This memo describes a search for the biaxial strain in the (001) plane at which ZrSnPb2O6 (Pmm2) has a density of 8.208 g/cm³, within 0.008 g/cm³. Each run is a calculation with PBE in GPAW 26.7.0. Calculations can be run only at the following settings: -1, -0.5, 0, +0.5 and +1 %.

At +1 %, the first calculation gives 8.158 g/cm³. The value so far is too low. Since stretching a crystal usually lowers its density, the next run moves to +0.5 %, which gives 8.204 g/cm³. This meets the tolerance, and no further runs are needed.